## Searching selenium-doped crystals for a chosen change in volume per atom

Among 12 selenium-doped crystals, we look for a change in volume per atom of 4.0 %, within 0.3 %. Calculations with PBE in Quantum ESPRESSO 7.5 handle one candidate at a time.

For each candidate, the distance to the site's neighbours comes from earlier calculations. They are listed below.

```
candidate  crystal structure                                                             defect  mean distance to neighbours (Å)
Ir2P            antifluorite                                         Se-doped, cell of 24 atoms                           2.4845
AsH4F                 P6_3mc                                         Se-doped, cell of 36 atoms                           1.4954
GaP              zinc blende                                         Se-doped, cell of 32 atoms                           2.5630
Ga3As2P                 P3m1                                         Se-doped, cell of 24 atoms                           2.6105
RbI                rock salt                                         Se-doped, cell of 32 atoms                           3.6596
MgCd3S4                P-43m                                         Se-doped, cell of 32 atoms                           2.6400
AlAs             zinc blende                                         Se-doped, cell of 32 atoms                           2.5872
AlP              zinc blende                                         Se-doped, cell of 32 atoms                           2.5575
Cd3HgTe4                 R3m                                         Se-doped, cell of 32 atoms                           2.7368
RbCl                    R-3m  Se-doped, +1% biaxial strain in the (111) plane, cell of 32 atoms                           3.5511
LaCl3                 P6_3/m                                         Se-doped, cell of 24 atoms                           3.3592
GaInN2                   R3m                                         Se-doped, cell of 28 atoms                           2.4975
```

Past calculations on selenium-doped crystals point to a trend. A larger distance to the site's neighbours mostly comes with a smaller change in volume per atom. This guides the choice of candidates.

1. The search opens with Se-doped AlP. Its change in volume per atom is 0.4 %.
2. The result falls short. We turn to a crystal with a smaller distance to the site's neighbours: Se-doped AsH4F, at 1.4954 Å. Its result is 8.2 %.
3. The result is too high. The next pick is Se-doped Ir2P, with a larger distance to the site's neighbours of 2.4845 Å. It returns 1.5 %.

What the search needed was a crystal with a distance to the site's neighbours between 1.4954 Å and 2.4845 Å. Both the results so far and the rule guiding the search point to that range. Among the candidates not yet tried, none lies inside it. Se-doped Ir2P came nearest, with 1.5 %.